# The formation energy across crystals that contain scandium and the crystal closest to a target

Target: a formation energy of -1.42 eV/atom, with a tolerance of 0.10 eV/atom, from a pool of 14 crystals that contain scandium. We calculate candidates one by one with PBEsol in VASP.

Earlier calculations provide the mean nearest-neighbour distance for every candidate, listed in the following table.

```
candidate	structure	mean nearest-neighbour distance (Å)
Sc2GeS4	I-4m2	2.5370
YSc2InN4	Cccm	2.2602
Sc4AlGa2InN8	P2/m	2.1282
LaScAl2O6	P-3m1	1.9319
Sc2In2BN5	R3m	2.1670
Sc2AlIn2N5	Cm	2.1733
LaScO3	cubic perovskite	2.1813
LuScNiO4	I4mm	1.9272
Sc2AlGa3P6	P31m	2.3894
Sc2Al5Rh	I4/mmm	2.8305
YSc3In2N6	Pmmm	2.2838
KScHf2O6	P4/mmm	2.1620
La2Sc2SiGe	I4mm	2.9645
ScNbO4	I4_1/a	1.9302
```

For crystals that contain scandium, earlier results point to a pattern: when the mean nearest-neighbour distance is larger, the formation energy is mostly higher as well. We choose candidates with that in mind.

Starting with LuScNiO4, we get -2.52 eV/atom. Too low. We move to a larger mean nearest-neighbour distance and take YSc3In2N6, with 2.2838 Å, which gives -1.24 eV/atom. From the last two results, a straight line gives a mean nearest-neighbour distance of about 2.2337 Å. Closest among the rest is YSc2InN4 at 2.2602 Å, which gives -1.42 eV/atom. That matches the target -1.42 eV/atom within the tolerance, so this is the crystal we wanted.